Pressure needed to reach a target density in MgCu2SiO4 (P-3m1)

The task is to find the pressure at which MgCu2SiO4 (P-3m1) has a density of 4.814 g/cm³, to within 0.020 g/cm³. The calculations use PBE in Quantum ESPRESSO. For this question, results exist at 0, 3, 6 and 9 GPa only.

The first run, at 0 GPa, gives 4.599 g/cm³. The value so far is too low. Since pressure raises the density, the next setting to try is 3 GPa, which gives 4.707 g/cm³. The last two results, joined by a straight line, reach the target at about 6.0 GPa. Taking the nearest available setting, 6 GPa, gives 4.807 g/cm³. Since this lies within the tolerance, the search is finished.